We want the pressure at which Ta2Nb3N5 (R-3m) has a volume per atom of 10.806 Å³, within 0.030 Å³. The calculations for this are done with PET-OMat-S in UPET. We can only run the calculations at the following settings: 0, 5, 10 and 20 GPa. Values in between are not available.

At 0 GPa, the first calculation gives 10.999 Å³. The value so far is too high. Since pressure lowers the volume per atom, the next run uses 10 GPa, and it gives 10.638 Å³. A linear estimate based on the last two runs points to about 5.3 GPa. At 5 GPa, the nearest available setting, the result is 10.810 Å³. That is close enough to the target of 10.806 Å³, so the search stops here after three runs.

Below you will find all of the runs above, listed in the order in which they were done.

```
pressure (GPa)	volume per atom (Å³)
0	10.999
10	10.638
5	10.810
```